## Locating a crystal with a set effective electron mass among crystals that contain zirconium

Which of 14 crystals that contain zirconium has an effective electron mass of 0.30 mₑ, within 0.04 mₑ? The effective electron mass is calculated with PBEsol in VASP 6.6.1, one candidate at a time.

The band gap of each candidate, known from earlier calculations, is listed below.

| candidate | band gap (eV) |
|---|---|
| ZrHfGe2O8 (P422) | 3.672 |
| ZrHf2Sn3N8 (P1) | 1.095 |
| BaSr2Zr3O9 (P4/mmm) | 3.213 |
| Zr3HfO8 (Cm) | 4.416 |
| Zr4TiSn3O16 (Pmm2) | 1.859 |
| Ba3Zr2HfO9 (P4/mmm) | 3.227 |
| KLaZr2O6 (P4/mmm) | 2.998 |
| ZrSi2GeO8 (I-4) | 2.417 |
| Zr2Al2O7 (C2/m) | 3.531 |
| Zr3Sn3N8 (R3) | 1.076 |
| SrZrGa2O6 (R32) | 3.183 |
| Zr3Sn3N8 (Imm2) | 1.005 |
| LiZrAlPd (F-43m) | 0.875 |
| CaSc2ZrO6 (R32) | 3.132 |

Earlier results for crystals that contain zirconium show that a larger band gap mostly goes with a larger effective electron mass. This guides the choice of candidates.

The search starts with ZrHfGe2O8, which gives 1.23 mₑ. This is too high, so the next candidate has a smaller band gap: Zr4TiSn3O16, with 1.859 eV. It gives 0.59 mₑ. The last two results, joined by a straight line, suggest a band gap of about 1.037 eV. The nearest candidate still available is Zr3Sn3N8 (Imm2) at 1.005 eV. It gives 0.23 mₑ. Following a linear estimate, the target should lie at a band gap of about 1.171 eV. No remaining crystal is closer to this than ZrHf2Sn3N8, at 1.095 eV. Its result is 0.27 mₑ. This is within the tolerance, and the search stops at this crystal after four runs.